The question here is which of 9 crystals of space group R3m that contain tellurium reaches an effective hole mass of 0.19 mₑ, give or take 0.02 mₑ. We calculated the effective hole mass one candidate at a time, using PBE in VASP.

Here are the band gaps of all the candidates, as found in earlier calculations.

| candidate | band gap (eV) |
|---|---|
| Zn2TeSe | 0.48 |
| Mg2Zn3Cd2Te7 | 0.81 |
| Mg6CdTe5Se2 | 1.31 |
| Zn3Be2Te3Se2 | 0.81 |
| GeTe | 0.55 |
| Mg2Zn5CdTe8 | 0.91 |
| Cd3PbTe4 | 0.88 |
| Ag3TeS3Cl | 1.10 |
| NaLaTeSe | 1.73 |

To pick candidates, we used a trend from earlier results for crystals of space group R3m that contain tellurium. There, a larger band gap mostly comes with a larger effective hole mass.

1. For Mg6CdTe5Se2, our first candidate, we get an effective hole mass of 0.39 mₑ.
2. This is too high, so next we tried a crystal with a smaller band gap: Ag3TeS3Cl, whose band gap is 1.10 eV. It gives 1.01 mₑ.
3. This goes against the rule of thumb: Ag3TeS3Cl takes us further from the target. Clearly the band gap does not decide everything, so we continued. With the result too high, Zn2TeSe is chosen for its smaller band gap of 0.48 eV. It returns 0.17 mₑ.

So this is the crystal we were looking for.